Goal for Sn2Pb3S5 (C2/m): find the share of S replaced by Se that gives a density of 6.58 g/cm³, to within 0.04 g/cm³. Runs are done in VASP at the r2SCAN level. We can set up runs at 0, 40, 60, 80 and 100 % and at no other setting.

First run at 80 %: 7.07 g/cm³. Too high so far, and one run does not show which way to go. A second run at 100 % gives 7.27 g/cm³. The last two runs, joined by a straight line, put the target near 31 %. Next is 40 %, the nearest available, with 6.85 g/cm³. Straight-line estimate: 1 %. The run at 0 %, nearest to it, yields 6.55 g/cm³. This meets the target of 6.58 g/cm³. Search ends.